Searching arsenic-doped crystals for a set gap between filled and empty levels

The task was to find, among 12 arsenic-doped crystals, one whose gap between filled and empty levels was 2.101 eV within 0.100 eV. Candidates were calculated one at a time with HSE06 in the unnamed plane-wave code.

The table below lists the distance to the site's neighbours of each candidate from earlier calculations.

<table>
<tr><th>candidate</th><th>crystal structure</th><th>defect</th><th>mean distance to neighbours (Å)</th></tr>
<tr><td>BiFeO3</td><td>R3c</td><td>As-doped, cell of 40 atoms</td><td>2.19</td></tr>
<tr><td>Mg2GaCuSe4</td><td>I-42m</td><td>As-doped, cell of 40 atoms</td><td>2.50</td></tr>
<tr><td>ZrSiO4</td><td>I4_1/amd</td><td>As-doped, cell of 48 atoms</td><td>2.13</td></tr>
<tr><td>KZn2BBr2O3</td><td>R32</td><td>As-doped, cell of 36 atoms</td><td>2.03</td></tr>
<tr><td>AlSiP3</td><td>Pnma</td><td>As-doped, cell of 40 atoms</td><td>2.35</td></tr>
<tr><td>BiSeO</td><td>I4/mmm</td><td>As-doped, cell of 30 atoms</td><td>2.31</td></tr>
<tr><td>ZnAg2SiO4</td><td>Pc</td><td>As-doped, cell of 32 atoms</td><td>2.35</td></tr>
<tr><td>AgBC4N4</td><td>P-43m</td><td>As-doped, cell of 40 atoms</td><td>1.64</td></tr>
<tr><td>In2GeTe</td><td>I-42d</td><td>As-doped, cell of 32 atoms</td><td>2.68</td></tr>
<tr><td>Cu2GeTeS2</td><td>Imm2</td><td>As-doped, cell of 30 atoms</td><td>2.38</td></tr>
<tr><td>Ga2O3</td><td>C2/m</td><td>As-doped, cell of 30 atoms</td><td>1.95</td></tr>
<tr><td>Mg2Zn2HgSe5</td><td>I-4m2</td><td>As-doped, cell of 50 atoms</td><td>2.61</td></tr>
</table>

In earlier results for arsenic-doped crystals, the gap between filled and empty levels was mostly smaller when the distance to the site's neighbours was larger. The candidates were chosen with this in mind.

1. First, As-doped AgBC4N4 was calculated and gave 4.889 eV.
2. To bring the value down, we picked As-doped BiFeO3, with a larger distance to the site's neighbours of 2.19 Å, and obtained 2.094 eV.

This was the crystal being looked for, and the search ended there.